What share of Ga replaced by Ag brings the volume per atom of TaGa3 (I4/mmm) to 17.09 Å³? We accept anything within 0.02 Å³ and find it with PBE calculations in VASP. Keep in mind that runs are possible only at 0, 33.3, 50, 83.3 and 100 %, and at no other setting.

A first run at 100 % gives 17.50 Å³.

Starting at the edge of the available settings gave a value above what we want. Nothing lies past that edge, so the search can only continue inward, with 50 %. That run gives 17.10 Å³. That meets the target: at 50 % the value is 17.10 Å³, close enough to 17.09 Å³. It took two runs in total.